## Search among point defects in crystals that contain nitrogen for a given maximum gap near the Fermi level

Using PBEsol in GPAW, the maximum gap near the Fermi level is calculated for candidates from 13 point defects in crystals that contain nitrogen in turn until one lies within 0.10 eV of 1.96 eV. The following values of the distance to the site's neighbours come from earlier calculations on the candidates.

<table>
<tr><th>candidate</th><th>crystal structure</th><th>defect</th><th>mean distance to neighbours (Å)</th></tr>
<tr><td>AlN</td><td>rock salt</td><td>O-doped, cell of 32 atoms</td><td>2.098</td></tr>
<tr><td>Al7InN8</td><td>P3m1</td><td>12.5% C</td><td>1.988</td></tr>
<tr><td>SrSi6N8</td><td>Imm2</td><td>12.5% C</td><td>1.793</td></tr>
<tr><td>HfSi4GeN8</td><td>F-43m</td><td>6.25% O</td><td>1.974</td></tr>
<tr><td>Ge3N4</td><td>Fd-3m</td><td>Zr-doped, cell of 28 atoms</td><td>2.131</td></tr>
<tr><td>SiGeSnN4</td><td>Cm</td><td>In-doped, cell of 28 atoms</td><td>2.160</td></tr>
<tr><td>Si5GeN8</td><td>Pm</td><td>B-doped, cell of 28 atoms</td><td>1.604</td></tr>
<tr><td>Si3Ge3N8</td><td>C2</td><td>In-doped, cell of 28 atoms</td><td>2.087</td></tr>
<tr><td>BN</td><td>–</td><td>Ge-doped, sheet, cell of 32 atoms</td><td>2.002</td></tr>
<tr><td>KTiCuN2</td><td>P-4m2</td><td>25% Sr</td><td>2.776</td></tr>
<tr><td>MoN2</td><td>P6_3/mmc</td><td>V-doped, cell of 24 atoms</td><td>2.038</td></tr>
<tr><td>Al3NO3</td><td>R-3m</td><td>Ge-doped, cell of 28 atoms</td><td>2.266</td></tr>
<tr><td>Ge2SiN4</td><td>Imma</td><td>Sb-doped, cell of 28 atoms</td><td>2.068</td></tr>
</table>

The candidates are point defects in crystals that contain nitrogen. For such point defects in crystals that contain nitrogen, earlier results link a larger distance to the site's neighbours with a smaller maximum gap near the Fermi level in most cases. The choice relies on this link. For the first candidate, V-doped MoN2, the maximum gap near the Fermi level comes out as 0.84 eV. Since the value is below the target, a crystal with a smaller distance to the site's neighbours is chosen next. This is SrSi6N8 with 12.5% C (1.793 Å), which gives 1.91 eV. With this result the target of 1.96 eV is met, and the search stops after two runs.